In this example we had 14 crystals of space group I4/m that contain fluorine and wanted to find one with a volume per atom of 11.2 Å³, within 0.2 Å³. We calculated the volume per atom with PBE+U in VASP, one candidate at a time.

We already had the mean atomic mass of all candidates, as shown in the table below.

| candidate | mean atomic mass (u) |
|---|---|
| SrV2TlF11 | 40 |
| SrV2CuF11 | 31 |
| RbK2NiF6 | 34 |
| NaEuHf2F11 | 49 |
| Rb2NaGdF6 | 47 |
| BaV2CuF11 | 34 |
| BaV2AgF11 | 37 |
| BaTi2FeF11 | 33 |
| BaNaV2F11 | 31 |
| NaSrV2F11 | 28 |
| BaLiV2F11 | 30 |
| SrLiV2F11 | 27 |
| RbMn3F12 | 30 |
| SrCr2TlF11 | 40 |

We used a trend seen in earlier results for crystals of space group I4/m that contain fluorine: those with a higher mean atomic mass mostly had a larger volume per atom. This guided which candidate we picked. As the first candidate we took SrCr2TlF11. The result was 13.1 Å³. This was too high, so next we chose a crystal with a lower mean atomic mass: BaV2CuF11, whose mean atomic mass is 34 u. It gave 12.2 Å³. From a linear estimate through the last two points, the target lay near a mean atomic mass of 27 u. The nearest candidate left was SrLiV2F11, with 27 u. Its result was 11.3 Å³. This was the crystal we had been looking for, so the search stopped here.